# The strain along [001] under uniaxial stress at which PdSn4 (Ccce) reaches the wanted volume per atom

To find the strain along [001] under uniaxial stress that gives PdSn4 (Ccce) a volume per atom of 24.084 Å³ (within 0.006 Å³), I ran VASP with r2SCAN at several settings. The calculations can only be done at -1.5, -1, -0.5 and 0 %, so those are the values to pick from.

The starting point was 0 %, which gave 24.196 Å³. The value is too high. From physics, stretching a crystal usually gives it more volume. So the next run uses −0.5 %. The result is 24.148 Å³.

Drawing a straight line through the last two points gives about −1.17 %. The closest I could run was −1 %, which gave 24.109 Å³. A straight line through the two latest results hits the target near −1.32 %. The nearest setting is −1.5 %, and there the result was 24.085 Å³. This lies within the tolerance of the target. The search took four runs.